The aim is to find the shear strain between [1-100] and [11-20] that brings the band gap of GeO2 (P3_121) to 3.41 eV, with a tolerance of 0.01 eV. Runs were done with PBEsol+D3 in GPAW with local orbitals. The crystal structures had been relaxed beforehand with r2SCAN, a different method from the one used here. It should be kept in mind that calculations are possible at 0, +2.25, +4.5 and +6.75 % and at no other settings.

The initial run was done at 0 % and yields 3.49 eV. A result that is too high at the edge of the range leaves only one direction open. Accordingly, +2.25 % was chosen next, giving 3.48 eV. The direction was correct but the step was too short. At +6.75 %, further along, 3.41 eV is obtained. The result is close enough to the target of 3.41 eV, and three runs were needed in total.

Each of the runs discussed above is collected in the table that follows, ordered as they were run.

```
strain (%),band gap (eV)
0,3.49
2.25,3.48
6.75,3.41
```